Calculations with r2SCAN, done in GPAW 26.7.0, are used to find the pressure at which the volume per atom of RbGeIBr2 (P4/mmm) comes to 31.5 Å³, within a tolerance of 0.3 Å³. For reference, the available settings are 0, 2, 4 and 8 GPa, and no others.

A first run is made at 0 GPa. The result is 35.6 Å³. So far the result is too high, and pressure lowers the volume per atom. The search therefore continues with 2 GPa, and the value becomes 33.1 Å³. A straight line through the last two runs reaches the target at about 3.3 GPa. The nearest available setting is 4 GPa, which gives 31.4 Å³. This falls within the tolerance, so the search is complete.